For Al2GaInO6 (Cm), the aim is a band gap of 2.58 eV within 0.02 eV, reached by varying the biaxial strain in the (010) plane. The runs use PBEsol in Quantum ESPRESSO. Runs can be carried out at -1.5, -0.75, 0, +0.75 and +1.5 %, and at no other setting.

The opening run is made at −0.75 % and gives 2.76 eV. As the value exceeds the target and the direction of change is not yet known, a further run at +0.75 % is made. It yields 2.59 eV. The target of 2.58 eV is thereby met within the tolerance, and the search ends after two runs.